Here the task is to find, among 11 single layers, a crystal whose electron affinity is 0.966 eV, with a tolerance of 0.200 eV. Each candidate is calculated separately with LAK, running VASP. Before these calculations, the structures had been relaxed with another method, namely rev-vdW-DF2.

The table below lists the band gap of every candidate, taken from earlier calculations.

| candidate | band gap (eV) |
|---|---|
| MoTe2 | 1.26 |
| BN | 5.06 |
| SiC | 2.89 |
| CdPSe3 | 2.16 |
| PbC2O4 | 3.51 |
| ScHO2 | 4.61 |
| PtSn3Se8 | 1.38 |
| SnSe | 1.33 |
| PbHClO | 4.07 |
| ScFeCl6 | 1.87 |
| PbO | 2.94 |

Earlier results for single layers show that those with a larger band gap mostly have a smaller electron affinity. I use this to guide my choice. My first choice is MoTe2, with a result of 3.584 eV. Since the value lies above the target, I choose a crystal with a larger band gap. This is PbC2O4 (3.51 eV), which gives 2.633 eV. The result is too high. The next candidate should have a larger band gap, so I take BN, with 5.06 eV, and obtain 0.987 eV. That meets the target 0.966 eV within the tolerance, so the search ends with this crystal.